# Finding the right strain along [001] under uniaxial stress for the minimum direct gap of CsCdF3 (cubic perovskite)

The minimum direct gap of CsCdF3 (cubic perovskite) should come to 4.05 eV, within 0.01 eV. The question is which strain along [001] under uniaxial stress achieves this, and PBE calculations in ABINIT 10.8.3 settle it. The calculations could be run only at 0, +1.2, +2.4 and +3.6 %.

The search begins at 0 %, which gives 4.17 eV. The first run sat at one end of the range of settings, and its result came out too high. That leaves settings on one side only. The next run, at +1.2 %, gives 4.12 eV. Following a straight line through the last two points leads to about +2.9 %. The nearest setting on offer is +2.4 %, and it yields 4.05 eV. This meets the target closely enough, and the search ends.